How the strain along [1-100] under uniaxial stress controls the band gap of Ge3N4 (P6_3/m)

Calculations with revPBE in SIESTA 5.4.2 are used to find a strain along [1-100] under uniaxial stress for Ge3N4 (P6_3/m). At that setting, the band gap should equal 2.11 eV within 0.01 eV. The geometries were not relaxed with the same method. They had been relaxed with PBEsol in advance. Runs are possible at 0, +1.2, +2.4 and +3.6 %, and at no other setting.

The first run, at 0 %, gives 2.29 eV.

The value from the first run is too high. That run used the outermost setting, so nothing lies further in that direction. We therefore turn to +2.4 %, and obtain 2.12 eV.

That value falls within the tolerance, and the search stops here.